We want to find the strain along [0001] under uniaxial stress at which CdSiCS (P3m1) has a minimum direct gap of 2.04 eV, within 0.02 eV. To find it, we use calculations with G0W0@PBEsol, carried out in VASP 6.6.1. The crystal structures were relaxed beforehand with PBEsol, a different method from the one used for these values. Calculations are available only at the following settings: -1.5, -1, -0.5 and 0 %.

We start at 0 % and obtain 1.73 eV.

Since the first run already sat at one end of the range of settings and its value was too low, the remaining candidates all lie on one side of it. Of these, -1 % comes next, and it gives 1.99 eV.

The change was in the right direction but not large enough. So we move further, to -1.5 %, which gives 2.11 eV.

The target of 2.04 eV lies between the results for -1.5 % and -1 %, which are neighbouring settings, but neither result is within the tolerance. The closer of the two is -1 %, at 1.99 eV. A straight line between the two results reaches the target at about -1.21 %.